**Locating the pressure at which ZnS (zinc blende) attains a given volume per atom**

For ZnS (zinc blende), the question is which pressure brings the volume per atom to 18.8 Å³, within 0.1 Å³. This is answered by calculations with AM05 in SIESTA 5.4.2. Runs are limited to 0, 1.5, 3 and 4.5 GPa, and no intermediate settings are available.

Starting at 0 GPa, we obtain 19.7 Å³. So far the value is too high. It is known that pressure lowers the volume per atom. The search therefore moves to 1.5 GPa, which gives 19.3 Å³. A linear estimate from the last two results places the target near 3.4 GPa. We therefore run at 3 GPa, the closest available setting, and obtain 19.0 Å³. From the last two runs, a linear estimate puts the target at roughly 4.0 GPa. The run at 4.5 GPa, the nearest available setting, gives 18.7 Å³. This lies within the tolerance, and the search is complete after four runs in total.